The problem is to find the pressure at which the volume per atom of CuPd (CsCl type) reaches 12.86 Å³, within 0.05 Å³. Calculations with MS-B86bl in VASP 6.6.1 are used to answer it. Only the settings 0, 4, 8, 12 and 16 GPa may be used for runs. Intermediate values are not accessible.

The calculation at 0 GPa, our starting point, gives 13.15 Å³.

Because pressure lowers the volume per atom, a result that is too high tells us on which side of the current setting to look. The next run uses 4 GPa and yields 12.86 Å³. The result is within the tolerance, so the target of 12.86 Å³ is met and no further runs are needed.